PtSnS4 (P-3m1): band gap against biaxial strain in the (0001) plane

Goal: the biaxial strain in the (0001) plane where PtSnS4 (P-3m1)'s band gap comes to 1.199 eV, within 0.020 eV. Calculations are done with r2SCAN+rVV10 in the unnamed plane-wave code. Runs are possible only at -1, 0, +1 and +2 %.

We begin at 0 % and get 1.114 eV.
Too low. One point cannot show the direction. We try +1 % and get 0.988 eV.
Draw a straight line through the last two results. It meets the target near -0.7 %. So the next run is at -1 %, which gives 1.192 eV.
This meets the target 1.199 eV. No further runs are needed.